The aim is to find the strain along [1-100] under uniaxial stress at which the minimum direct gap of Sc3GaO6 (R3) reaches 4.33 eV, within 0.01 eV. This is determined by calculations with LDA in VASP 6.6.1. Calculations are available only at the following settings: 0, +1.2, +2.4 and +3.6 %.

A first calculation at +1.2 % gives 4.36 eV. This is above the target, and a single run does not show which way to go, so a second run is made at +3.6 %. It gives 4.29 eV. The linear estimate from the last two runs is about +2.2 %. The run is made at +2.4 %, the nearest available setting, and gives 4.33 eV. This meets the target within the tolerance. In total, three runs were needed.